## Nitrogen-doped crystals with a given gap between filled and empty levels

Which of 10 nitrogen-doped crystals has a gap between filled and empty levels of 0.67 eV, within 0.06 eV? The gap between filled and empty levels is calculated for one candidate at a time with r2SCAN in the unnamed plane-wave code.

Earlier calculations give the following changes in volume per atom for the candidates.

\begin{tabular}{lrrr}
\hline
candidate & crystal structure & defect & change in volume (\%) \\
\hline
Al4SnO8 & C2/m & N-doped, cell of 39 atoms & 0.702 \\
SrS & rock salt & N-doped, cell of 54 atoms & -1.041 \\
ZnO & wurtzite & N-doped, cell of 36 atoms & -0.033 \\
Ni2SiO4 & spinel & N-doped, cell of 28 atoms & -0.205 \\
CdCu2SnS4 & I-42m & N-doped, cell of 32 atoms & -2.697 \\
SiGe & P-6m2 & N-doped, +0.8\% biaxial strain in the (0001) plane, cell of 36 atoms & 0.051 \\
K3NbO8 & I-42m & N-doped, cell of 24 atoms & 1.193 \\
Sc2O3 & R-3c & N-doped, cell of 40 atoms & 0.610 \\
Na2Cu2TeO6 & C2/m & N-doped, cell of 44 atoms & 0.366 \\
SrRuTeO6 & P312 & N-doped, cell of 27 atoms & 0.579 \\
\hline
\end{tabular}

Earlier results for nitrogen-doped crystals show that those with a larger change in volume per atom mostly have a larger gap between filled and empty levels, which guides the choice of candidates.

For N-doped K3NbO8, the first candidate, the gap between filled and empty levels comes out as 2.03 eV.

To lower the result, N-doped SrS, with a smaller change in volume per atom of -1.041 %, is calculated next: 0.00 eV.

The last two results, joined by a straight line, point to a change in volume per atom near -0.304 %. Among those left, N-doped Ni2SiO4 at -0.205 % is closest, and it gives 0.00 eV.

To raise the result, N-doped Al4SnO8, with a larger change in volume per atom of 0.702 %, is calculated next: 1.38 eV.

From the last two results, a linear estimate gives a change in volume per atom of about 0.235 %. The closest candidate left is N-doped Na2Cu2TeO6 (0.366 %), which gives 0.69 eV.

It is thus the crystal sought, found after five runs.